# Selection by ionisation energy among sheets that contain zirconium

PBEsol calculations in GPAW, one candidate at a time, seek an ionisation energy of 5.892 eV (within 0.030 eV) among 8 sheets that contain zirconium. Values of mean nearest-neighbour distance for the candidates, taken from earlier calculations:

| candidate | mean nearest-neighbour distance (Å) |
|---|---|
| Zr2HfSeS5 | 2.548 |
| ZrHfSnSe5S | 2.607 |
| ZrHfSn2N4Cl4 | 2.296 |
| ZrHf2Ti2S10 | 2.450 |
| ZrTiSn2Se8 | 2.597 |
| Zr2TiSnS8 | 2.486 |
| ZrHfP2I2 | 2.664 |
| ZrTe2 | 2.895 |

In earlier results for sheets that contain zirconium, the ionisation energy is mostly lower where the mean nearest-neighbour distance is larger. Candidates are chosen accordingly.

Starting with Zr2TiSnS8 gives 6.326 eV.

The result is too high, so ZrHfP2I2 follows, with a larger mean nearest-neighbour distance of 2.664 Å. It yields 5.538 eV.

The last two results, joined by a straight line, reach the target at a mean nearest-neighbour distance of about 2.584 Å. Of the remaining crystals, ZrTiSn2Se8 with 2.597 Å is closest. It gives 5.848 eV.

The result is too low, so Zr2HfSeS5 follows, with a smaller mean nearest-neighbour distance of 2.548 Å. It yields 6.181 eV.

Search ended without a match after four runs. From the results and the search rule, the wanted crystal should have a mean nearest-neighbour distance between 2.548 Å and 2.597 Å, but no untried candidate falls in that range. Closest result: ZrTiSn2Se8, at 5.848 eV.